This search looks among 12 crystals of 5 elements for a formation energy of -2.1131 eV/atom, within 0.0800 eV/atom, calculating one candidate at a time with PBE in VASP.

Values of the volume per atom from earlier calculations are collected below for all candidates.

| candidate | structure | volume per atom (Å³) |
|---|---|---|
| BaCaLiMgZn2 | Pm | 26.0 |
| Ga6In2SbAsP6 | Cm | 23.6 |
| AlGaCd3SnO8 | Cm | 13.1 |
| MgAl3InCdS8 | R3m | 20.5 |
| BaNaSnBiO6 | F-43m | 14.8 |
| Al4Ga2Sb3As2P | Pm | 26.2 |
| In4Ag3AuI4N4 | C2 | 25.1 |
| HfSiGe3SnN8 | Pm | 13.7 |
| MgCdWMoO8 | P2 | 12.2 |
| HfSiGeSnO8 | P-1 | 10.7 |
| ScNb2AlPb4O12 | Amm2 | 13.4 |
| Zn2Cd2HgSe4S | Cm | 26.5 |

Guiding the choice here is a trend from earlier results for crystals of 5 elements, in which a larger volume per atom mostly comes with a higher formation energy. Starting with In4Ag3AuI4N4, the formation energy comes out as 0.2024 eV/atom. Since the result is too high, HfSiGeSnO8 is chosen for its smaller volume per atom (10.7 Å³). It gives -2.2431 eV/atom. Using a straight line through the last two results, the target volume per atom is about 11.5 Å³. Among the remaining candidates MgCdWMoO8 is closest, at 12.2 Å³, and yields -2.0770 eV/atom. That value lies within the tolerance, and the search among crystals ends here after three runs.